The task is to pick out, from 12 sheets that contain hafnium, one that has an ionisation energy of 5.305 eV within 0.060 eV. We calculate the ionisation energy for a single candidate at a time with r2SCAN, run in VASP. The band gap of each candidate is already known from earlier calculations, and the table below lists it.

```
candidate      band gap (eV)
Zr2HfTiS8                1.1
Zr2HfS6                  1.6
ZrHf3Se5S3               1.0
HfPt2SnS8                1.3
ZrHfSn2S8                1.7
Hf4TeS7                  1.1
ZrHf3Se6S2               1.0
Hf2TeSe2S                0.5
HfPt2S6                  1.8
Hf3TeSeS4                1.2
HfSe2                    1.0
Zr3HfTe2Se4S2            0.4
```

To choose among the candidates, we rely on earlier results for sheets that contain hafnium. In those, a larger band gap has mostly been accompanied by a higher ionisation energy.

The first candidate is ZrHf3Se6S2, and the calculation gives an ionisation energy of 6.064 eV.

This is too high, so we next try a crystal with a smaller band gap: Zr3HfTe2Se4S2, whose band gap is 0.4 eV. It gives 5.363 eV.

The calculation for Zr3HfTe2Se4S2 gives 5.363 eV, which meets the target of 5.305 eV. The search took two runs.